The aim was to find the shear strain between [0001] and [11-20] at which the band gap of CdSe (wurtzite) reached 0.481 eV, within 0.005 eV. This was determined by calculations with PBEsol in the unnamed code. At no setting other than 0, +2.25, +4.5 and +6.75 % was a run possible.

The run at +2.25 % came first and gave 0.517 eV.

The result was too high, and by itself it could not show the direction to take. A run at +4.5 % followed and gave 0.481 eV. The result lay within the tolerance around the target of 0.481 eV, so no further run was made.